At which strain along [010] under uniaxial stress does the volume per atom of Ti2CN (Pmm2) come to 10.347 Å³, within 0.008 Å³? We answer this with PET-OMat-S calculations in UPET. The search is limited to the settings -0.8, 0, +0.8 and +1.6 %.

A run at +0.8 % comes first. It returns 10.325 Å³.

The value so far is too low. We know that stretching a crystal usually gives it more volume. The next setting is therefore +1.6 %. It gives 10.367 Å³.

The target 10.347 Å³ lies between the results for +0.8 % and +1.6 %. No setting exists between these two. Neither result is within the tolerance. The best available is +1.6 %, giving 10.367 Å³. A line through both results meets the target at roughly +1.22 %.